The task is to find the pressure at which BaV2PbSe6 (P-6m2) has a lattice parameter a of 6.78 Å, to within 0.01 Å. The calculations use PBE in VASP 6.6.1. We can only run the calculation at the following settings: 0, 2, 4 and 6 GPa.

Our first calculation is at 0 GPa. It gives 6.95 Å.

The current value is too high, and since pressure usually shortens the lattice parameters, we choose 4 GPa for the next run. It yields 6.81 Å.

Right direction, not yet far enough. Going on to 6 GPa gives 6.78 Å.

With this, we are within the tolerance of the target, and no further runs are needed.